At which biaxial strain in the (001) plane does the mean nearest-neighbour distance of ZrHf2TiO8 (P-42m) equal 2.008 Å, within 0.001 Å? MACE-MPA-0 calculations in MACE 0.3.16 are used to answer this. Runs are available at -1, -0.5, 0, +0.5 and +1 % and at no intermediate or further settings.

The first run, at -0.5 %, gives 2.003 Å.

So far the result is too low. From physics, stretching a crystal usually moves its atoms apart. Accordingly, +0.5 % was run next, and it gave 2.013 Å.

From the last two runs, a linear estimate gives roughly 0.00 %. The next run is therefore at 0 %, the nearest possible setting, and gives 2.008 Å.

Since this is close enough to 2.008 Å, the search is complete.

All runs described above are summarised in the following table in chronological order.

```
strain (%),mean nearest-neighbour distance (Å)
-0.5,2.003
0.5,2.013
0,2.008
```